**Screening crystals that contain iron by formation energy**

The aim is to find, among 13 crystals that contain iron, one with a formation energy of -1.57 eV/atom, give or take 0.06 eV/atom. Candidates are calculated one by one with PBEsol in SIESTA 5.4.2. For every candidate, the mean atomic mass is known in advance, as the table shows.

```
candidate,structure,mean atomic mass (u)
ZnFeO2,P4/mmm,38
MnFePt2,I-4m2,125
MnIn2FeO6,P-6m2,44
Fe3Co2Pd,P-3m1,65
FeAsO4,Cmcm,32
Nb2CrFe,P4/mmm,73
GaFe3Co4,P4/mmm,59
FeCoPd,P-3m1,74
Li2FeO2,P-3m1,20
Fe3CoNi8,C2/m,58
Fe5Co4Pt,P4/mmm,71
FeSiGe,Cmmm,52
MgFe4NiO8,F-43m,31
```

For crystals that contain iron, earlier data suggest the mean atomic mass and the formation energy mostly rise together: a higher mean atomic mass usually means a higher formation energy. This steers the search.

First up is Nb2CrFe, which gives -0.02 eV/atom. That is too high, so a crystal with a lower mean atomic mass is next: MgFe4NiO8, whose mean atomic mass is 31 u. It gives -1.47 eV/atom. The result is above the target. Moving to a lower mean atomic mass, we try Li2FeO2 (20 u), which gives -1.53 eV/atom. That is a match, which ends the search after three runs.